For CaMnPb2 (I4/mmm), which biaxial strain in the (001) plane gives a density of 7.75 g/cm³? A result within 0.01 g/cm³ counts. We find out with PBE in VASP. Only a fixed set of settings can be run: -1, 0, +1 and +2 %.

The first try is at -1 %, and it gives 7.88 g/cm³.
With the value too high, we look to what we know: stretching a crystal usually lowers its density. This points to +1 %, which gives 7.78 g/cm³.
Using a straight line through the last two runs, we expect the target near +1.6 %. The closest setting is +2 %, and it gives 7.75 g/cm³.
Good, that is within the tolerance. No more runs are needed.